**Density as a selection criterion for crystals that contain silicon**

Among 11 crystals that contain silicon, which one has a density of 6.428 g/cm³, to within 0.200 g/cm³? Candidates are calculated one after the other with PET-MAD-S 1.6 in UPET. The following table lists the candidates and their known mean atomic mass.

```
candidate     structure  mean atomic mass (u)
Si7Ge              Amm2                  33.7
Si3P4              P31c                  29.7
SiGe3Sn             R3m                  72.9
W4Si5Ge3             Cm                  91.1
ZrTiTa4Si12          P2                  66.7
Si3Ge5C2             Cm                  47.1
Si7Ge9               Cm                  53.1
Si5Sn3C4             Pm                  45.4
Y2Ni2SiTe           R3m                  75.1
Zn4SiGeSn2N8         P1                  44.5
LaCo2Si2         I4/mmm                  62.6
```

For crystals that contain silicon, previous results indicate that the density is mostly higher where the mean atomic mass is higher. The next candidate is chosen on this basis. The first candidate is ZrTiTa4Si12, whose density comes out as 7.625 g/cm³. As the result is too high, a candidate with a lower mean atomic mass is taken next. For Si7Ge9 (53.1 u), the calculation gives 4.089 g/cm³. A linear estimate from the two most recent results puts the target near a mean atomic mass of 62.1 u. The nearest remaining candidate is LaCo2Si2 (62.6 u), which yields 6.508 g/cm³. The value agrees with the target of 6.428 g/cm³ within the tolerance, so this crystal is the one being looked for.